Using LDA in CP2K, we searched for the strain along [1-100] under uniaxial stress at which the effective hole mass of Y2Ge2Te5 (P-3m1) came to 0.301 mₑ, within 0.007 mₑ. Because runs were possible at -1.5, -1, -0.5 and 0 % only, the search was restricted to this set of settings.

I started at 0 %, which gave 0.429 mₑ. The value from the first run was too high, and that run had been made at one end of the range of settings. This left only settings on one side, and of these -1 % was run next, giving 0.325 mₑ. The change went the right way but fell short of the target, so I went further, to -1.5 %. It gave 0.296 mₑ. This result was close enough to the target of 0.301 mₑ, and the search was stopped after three runs.